The question is at which biaxial strain in the (0001) plane the density of GaInSb2 (R3m) equals 5.78 g/cm³, to within 0.02 g/cm³. It is answered by PBEsol calculations carried out in VASP 6.6.1. Runs are available only at the following settings: -2, -1, 0, +1 and +2 %.

At 0 %, the calculated value is 5.62 g/cm³. Because stretching a crystal usually lowers its density, and the value obtained so far is too low, the search moves to -1 %. This run gives 5.71 g/cm³.

The last two results, joined by a straight line, put the target near -1.8 %. The run is made at -2 %, the closest available setting, and gives 5.79 g/cm³. This value lies within the tolerance around the target of 5.78 g/cm³, so the search stops here.